At which strain along [001] under uniaxial stress does the mean nearest-neighbour distance of RbGaCuN2 (P-4m2) come to 2.1886 Å, within 0.0005 Å? The following runs with LDA in VASP 6.6.1 settle this. Calculations are available only at the following settings: 0, +1, +2 and +3 %.

The search begins with a run at 0 %, which gives 2.1821 Å. The next run uses +2 %. It was chosen because the value so far is too low and because stretching a crystal usually moves its atoms apart. The result is 2.1885 Å. The value of 2.1885 Å at +2 % lies within the tolerance, so we stop here. It took two runs to reach 2.1886 Å.